NbReSi2Ge2 (Cm): the biaxial strain in the (001) plane is sought at which the volume per atom equals 14.161 Å³ within 0.020 Å³. Runs use PBEsol in GPAW. The available settings are limited to -1, -0.5, 0, +0.5 and +1 %.

First run, at -0.5 %: 14.264 Å³.

The value is too high. Since stretching a crystal usually gives it more volume, the next setting is -1 %, which gives 14.165 Å³.

The target was 14.161 Å³. This result is within tolerance, and the search stops here.